How I found the biaxial strain in the (100) plane for a chosen band gap in ZnSiO3 (Imm2)

I wanted to find the biaxial strain in the (100) plane at which ZnSiO3 (Imm2) has a band gap of 2.97 eV, give or take 0.05 eV, and used PBEsol in CP2K to get there. I can only run the calculations at -2.4, -1.2, 0, +1.2 and +2.4 %, so the answer has to come from one of those settings.

I started at 0 % and got 2.45 eV. That falls short of the target. With only one run the direction is unknown, so I checked -2.4 %, which gives 2.97 eV. That meets the target within the tolerance, after two runs.